For Fe4Co2NiPt (C2/m) we ask which biaxial strain in the (001) plane gives a strain normal to the plane of 0.7 % within 0.1 %. The answer comes from a series of PBE calculations carried out in VASP. We can only run the calculation at the following settings: -2, -1, +1 and +2 %.

Our first calculation is at +1 %. It gives -0.7 %. The current value is too low, and since a crystal that is stretched in a plane usually gets thinner across it, we choose -2 % for the next run. It yields 1.4 %.

Drawing a straight line through the last two points, we expect the target at about -1.0 %. At -1 %, the nearest setting we can use, the result is 0.7 %. With this, we are within the tolerance of the target, and no further runs are needed.

The table below lists every run described above, in the order in which it was made.

```
strain (%)  normal strain (%)
1                        -0.7
-2                        1.4
-1                        0.7
```